The question is at which share of Y replaced by La the mean nearest-neighbour distance of Y3ScO6 (R3) reaches 2.23 Å, within 0.01 Å. I answered it with PBE calculations in Quantum ESPRESSO. The available settings for runs are 0, 33.3, 66.7 and 100 %, and no others.

Starting at 66.7 % gives 2.20 Å. This is below the target, and the direction is not yet known. A second run at 33.3 % gives 2.19 Å.

The last step increased the distance to the target. At 100 %, on the other side, the result is 2.23 Å. This lies within the tolerance of the target, which ends the search.